Setting the biaxial strain in the (001) plane to hit a target minimum direct gap for Mg3CdO4 (Pm-3m)

The minimum direct gap of Mg3CdO4 (Pm-3m) should come to 4.78 eV, within 0.02 eV. I searched for the biaxial strain in the (001) plane that does this, using HSE06@PBE in GPAW. The structures were relaxed with PBEsol before these calculations. We can only run it at -2, -1, 0, +1 and +2 %.

I began with a run at +1 %. It came out at 4.64 eV.

The value was too low. With one point I didn't know the direction, so I tried +2 %. That gave 4.51 eV.

A straight line through the two latest results hits the target near -0.1 %. The nearest setting is 0 %, and there the result was 4.77 eV.

This lies within the tolerance of the target. The search took three runs.